Sought is the crystal among 11 crystals of four elements with a band gap of 1.9 eV, within 0.1 eV. The band gap is calculated one candidate at a time with r2SCAN in VASP 6.6.1. The formation energy of each candidate is known from earlier calculations and is listed below.

| candidate | structure | formation energy (eV/atom) |
|---|---|---|
| AlWCN | P3m1 | -0.36 |
| Zn3HgTe2Se2 | Cm | -0.53 |
| NaMgAlSe3 | C2/c | -1.07 |
| CdGe2SnN4 | Cm | 0.08 |
| AlAgTeS | C2 | -0.63 |
| Li3LaBiP | P3m1 | -0.97 |
| MgAg2C2O6 | R-3 | -1.48 |
| YCd2PC | P4mm | -0.11 |
| ZrTa5Ge3C3 | P3m1 | 0.09 |
| HfV2SiC4 | P3m1 | -0.14 |
| AlGaAg2S4 | I-42m | -0.74 |

For crystals of four elements, earlier calculations indicate that the band gap is mostly smaller where the formation energy is higher. Candidates are selected with this in mind.

The first candidate is AlGaAg2S4, with a band gap of 1.5 eV. This is too low, so a crystal with a lower formation energy is taken next: NaMgAlSe3, with -1.07 eV/atom. It gives 1.9 eV. The search among the crystals ends here, since this one fulfils the condition.